Here are 12 bismuth-doped crystals that contain selenium. We want one whose maximum gap near the Fermi level comes to 0.413 eV, within 0.060 eV. Candidates are calculated one after another with HSE06 in the unnamed code. Each candidate's distance to the site's neighbours is already known from past calculations. The table gathers them in one place.

```json
[
  {"candidate": "BeAg2SnSe4", "crystal structure": "I-4", "defect": "Bi-doped, cell of 32 atoms", "mean distance to neighbours (Å)": 2.51},
  {"candidate": "Ga4CdSb4Se", "crystal structure": "R3m", "defect": "Bi-doped, cell of 40 atoms", "mean distance to neighbours (Å)": 2.77},
  {"candidate": "CuAgHgSiSe4", "crystal structure": "I-4", "defect": "Bi-doped, cell of 32 atoms", "mean distance to neighbours (Å)": 2.85},
  {"candidate": "Cu2ZnSnSe4", "crystal structure": "I-42m", "defect": "Bi-doped, cell of 40 atoms", "mean distance to neighbours (Å)": 2.81},
  {"candidate": "MgSe", "crystal structure": "wurtzite", "defect": "Bi-doped, cell of 48 atoms", "mean distance to neighbours (Å)": 2.95},
  {"candidate": "Sn3TeSe8", "crystal structure": "–", "defect": "Bi-doped, sheet, cell of 36 atoms", "mean distance to neighbours (Å)": 2.92},
  {"candidate": "Sn2PbTeSe2", "crystal structure": "P2_1", "defect": "Bi-doped, cell of 24 atoms", "mean distance to neighbours (Å)": 3.19},
  {"candidate": "BeSe", "crystal structure": "zinc blende", "defect": "Bi-doped, cell of 54 atoms", "mean distance to neighbours (Å)": 2.72},
  {"candidate": "MgPSe3", "crystal structure": "–", "defect": "Bi-doped, sheet, cell of 40 atoms", "mean distance to neighbours (Å)": 2.58},
  {"candidate": "BaSc2Se4O12", "crystal structure": "P-1", "defect": "Bi-doped, cell of 38 atoms", "mean distance to neighbours (Å)": 2.02},
  {"candidate": "Ga2TeSe2", "crystal structure": "I4_1md", "defect": "Bi-doped, cell of 30 atoms", "mean distance to neighbours (Å)": 2.71},
  {"candidate": "Sn3Pb3Se5S", "crystal structure": "P3m1", "defect": "Bi-doped, cell of 48 atoms", "mean distance to neighbours (Å)": 2.93}
]
```

Among bismuth-doped crystals that contain selenium, a larger distance to the site's neighbours usually goes with a smaller maximum gap near the Fermi level. The search uses this as a guide.

First up is Bi-doped BaSc2Se4O12, with a result of 4.393 eV. That is too high, so the next candidate should have a larger distance to the site's neighbours. The choice is Bi-doped MgSe, whose distance to the site's neighbours is 2.95 Å. It gives 1.508 eV. This is above the target. A candidate with a larger distance to the site's neighbours should help, and Bi-doped Sn2PbTeSe2 has one, at 3.19 Å. Its result is 0.468 eV. This crystal matches 0.413 eV closely enough. The search is over.